I want to find the biaxial strain in the (0001) plane at which W4Se3S5 (P3m1) has a mean nearest-neighbour distance of 2.4386 Å, to within 0.0010 Å. The runs use MACE-MPA-0+D3(BJ) in MACE 0.3.16. For reference, the settings that can be run are -3, -2, -1 and 0 %. Values in between cannot be computed directly.

I start at 0 %, which gives 2.4409 Å. The value so far is too high. Since stretching a crystal usually moves its atoms apart, the next run moves to -2 %, which gives 2.4292 Å. The target lies between the results at -2 % and 0 %, so the next run is at -1 %, between them. It gives 2.4349 Å. Result: no suitable setting. -1 % and 0 % are adjacent, and the target of 2.4386 Å falls between their values, though neither is within the tolerance. Of the two, 0 % is closer, giving 2.4409 Å. Linear interpolation suggests the target would be met at about -0.4 %.